Mean nearest-neighbour distance of Co (hcp) as a function of strain along [1-100] under uniaxial stress

Target: mean nearest-neighbour distance of Co (hcp) equal to 2.436 Å (tolerance 0.001 Å). Varied: strain along [1-100] under uniaxial stress. Method: TM, VASP 6.6.1. Runs exist for -2.4, -1.6, -0.8 and 0 % only. Other settings are not covered.

The first run, at 0 %, gives 2.447 Å. The current value is too high. Since stretching a crystal usually moves its atoms apart, the next setting is -1.6 %, which gives 2.437 Å. With 2.437 Å at -1.6 %, the target of 2.436 Å is met after two runs.